We look for the biaxial strain in the (0001) plane that gives SiC (P6_3mc) a mean nearest-neighbour distance of 1.898 Å, to within 0.001 Å, using PBEsol in VASP. The only settings we can calculate are 0, +1.5, +3 and +4.5 %.

At 0 % the calculation returns 1.886 Å. The current value is too low. Because stretching a crystal usually moves its atoms apart, the search continues with +3 % and gets 1.896 Å.

Still short of the target after a step in the right direction. A run further on, at +4.5 %, gives 1.898 Å. The result falls within the tolerance, and the search ends.